What strain along [110] under uniaxial stress brings YSc2InN4 (I4/mmm) to the wanted volume per atom

We look for the strain along [110] under uniaxial stress that brings the volume per atom of YSc2InN4 (I4/mmm) to 12.79 Å³, allowing a deviation of 0.02 Å³. Each run uses PBE in Quantum ESPRESSO. The available settings are -4.5, -3, -1.5 and 0 %, and no other values can be run.

The first run, at -1.5 %, gives 12.67 Å³.

It is known that stretching a crystal usually gives it more volume. Since the value so far is too low, this points the search toward 0 %, and that setting gives 12.78 Å³. No more runs are needed, since this result is within the tolerance of the target.